Ti2Al5Ni (P2): which pressure gives a lattice parameter c of 4.73 Å, to within 0.01 Å? Calculations with PBEsol in VASP 6.6.1 should answer this. Possible settings for the runs: 0, 4, 8 and 16 GPa only.

The first calculation, at 0 GPa, comes out at 4.80 Å.
The result is too high, and pressure usually shortens the lattice parameters. Moved to 4 GPa accordingly, which gives 4.75 Å.
The change was in the right direction but too small. Continued to 8 GPa, which gives 4.70 Å.
Between 4 GPa and 8 GPa there is no further setting, and the target of 4.73 Å sits between them. Neither result is within tolerance. Nearest: 4 GPa, giving 4.75 Å. Interpolating linearly gives about 5.6 GPa.